The aim here is to find the strain along [001] under uniaxial stress at which Al2CuAg (Cm) has a Fermi velocity of 10.07 ×10⁵ m/s, give or take 0.02 ×10⁵ m/s. Each run uses r2SCAN in VASP. For the record, PBE was used to relax the crystal structures before these values were calculated. The available settings are limited to -0.8, 0, +0.8 and +1.6 %.

Run one is at 0 % and comes out at 10.36 ×10⁵ m/s. That is above the target, and a single run does not show which way to move, so a second run is made at +0.8 %. It gives 10.26 ×10⁵ m/s. Right direction, but still short of the target. The next run is further along, at +1.6 %, and gives 10.08 ×10⁵ m/s. That is within tolerance of the target, so the search stops here after three runs.